The target is a density of 5.86 g/cm³, within 0.30 g/cm³. There are 10 crystals of space group I4/m to choose from. Each is calculated in turn with SevenNet-0 in SevenNet. All candidates have a known mean atomic mass. The table gives these values.

```
candidate  mean atomic mass (u)
TaAg4                       122
NbNi4                        66
Sr2ZrNbO6                    46
Sr2CuWO6                     52
Lu2ScAlO6                    52
Sr2MgWO6                     48
Ni4Mo                        66
FeNi2Pt12                   168
Lu2AlFeO6                    53
Ni4Re                        84
```

Earlier results for crystals of space group I4/m show a trend. Those with a higher mean atomic mass mostly have a higher density. We use this to guide the choice. For TaAg4, the first candidate, the calculated density is 11.37 g/cm³. This is too high, so the next candidate has a lower mean atomic mass: NbNi4, with 66 u. It gives 9.06 g/cm³. The result is above the target. The next choice is Sr2MgWO6, with a lower mean atomic mass of 48 u. It gives 6.17 g/cm³. A straight line through the last two points suggests a mean atomic mass of about 46 u. The candidate left that comes nearest is Sr2ZrNbO6, with 46 u. It gives 5.41 g/cm³. The search ends without a match. From the results so far and the search rule, the wanted crystal should have a mean atomic mass between 46 u and 48 u. No untried candidate lies in that range. The closest result was that of Sr2MgWO6, at 6.17 g/cm³.